Goal: which of 10 films with (100) faces has a minimum direct gap of 5.1 eV, within 0.2 eV? Minimum direct gap calculated one candidate at a time, with r2SCAN in the unnamed code. The table lists the mean nearest-neighbour distance for each candidate. These values come from earlier calculations.

```
candidate         crystal structure                              film  mean nearest-neighbour distance (Å)
ThSiO4(100)                I4_1/amd                            10.7 Å                                1.746
Al2Ga3Sb4As(100)               Imm2                             8.6 Å                                2.588
In2CuAsSe2(100)               I-4m2                             8.4 Å                                2.503
MgZn4S5(100)                   Imm2                             5.7 Å                                2.287
Si3SnF(100)                       –  13 Å, H-capped, F at the surface                                2.120
Pb3O4(100)                     Pbam                            13.6 Å                                2.219
Sr2ZrTiO6(100)                 I4/m                             5.7 Å                                2.011
MgZn4O5(100)                   C2/m                            17.4 Å                                2.031
LiSiNO(100)                  Pca2_1                            13.1 Å                                1.694
Bi2SO2(100)                    Pnnm                             7.6 Å                                2.271
```

We pick using a trend seen before in films with (100) faces. Those with a larger mean nearest-neighbour distance mostly have a smaller minimum direct gap. The trend is not assumed beyond films with (100) faces.

First candidate: Bi2SO2(100). Minimum direct gap: 2.1 eV. This is below the target, so a crystal with a smaller mean nearest-neighbour distance is next: ThSiO4(100), with 1.746 Å. It gives 5.1 eV. This crystal is the one we wanted. Search done after two runs.